### Search over biaxial strain in the (001) plane for the volume per atom of Pt2Ir2Si3Ge (Pm)

Looking for the biaxial strain in the (001) plane that gives Pt2Ir2Si3Ge (Pm) a volume per atom of 14.85 Å³ (within 0.03 Å³). Using r2SCAN in VASP. The available settings are -1, 0, +1 and +2 %. Nothing in between can be run.

Started at 0 %. Result: 15.01 Å³.

The result is too high. From physics, stretching a crystal usually gives it more volume. So the search goes to -1 %. It gives 14.84 Å³.

Close enough to 14.85 Å³. Search done after two runs.